# Finding the thickness of a film with (100) faces at which Nb4CN2 (I4/mmm) reaches a set surface energy

The question is at which thickness of a film with (100) faces the surface energy of Nb4CN2 (I4/mmm) comes to 1.622 J/m², within 0.002 J/m². The runs use PET-OMAD-S in UPET. Calculations can be done at 4.4, 6.6, 8.9 and 11.1 Å and at no other setting.

The search starts at 4.4 Å. The result is 1.715 J/m².

The first run used a setting at one end of the range. Its value was too high. Only settings on one side remain. The next run uses 8.9 Å. It gives 1.623 J/m².

The target 1.622 J/m² is met within the tolerance. The search ends here.